We look for the strain along [100] under uniaxial stress that brings the volume per atom of NiCu3 (I4/mmm) to 11.182 Å³ within 0.005 Å³, calculating with PET-MAD-S 1.6 in UPET 0.3.1. The possible settings for a run are limited to -2, -1, 0, +1 and +2 %, so the answer has to be found among these values.

Run 1 is made at 0 %. It gives 11.156 Å³. So far the result is too low. It is known that stretching a crystal usually gives it more volume. The search therefore continues with +1 %, and the calculation returns 11.185 Å³. With this the target of 11.182 Å³ is met within the tolerance, and the search is complete. Between the runs, an interpolation places the exact value of 11.182 Å³ near +0.90 %.